The question addressed is which pressure brings the minimum direct gap of Se (P3_221) to 0.392 eV, within 0.010 eV. Answers are obtained from PBEsol calculations carried out in FLEUR. The calculations were performed on structures that had been relaxed with PBE+D3(BJ) beforehand. Within this study, a crystal can be evaluated at 0, 0.5, 1 and 1.5 GPa only.

The initial setting is 0 GPa. This gives 0.459 eV.

The first run lay at the limit of the available settings, and its value is too high. Of the settings left, 0.5 GPa is taken next. The result is 0.385 eV. The result lies within the tolerance, so the search is concluded.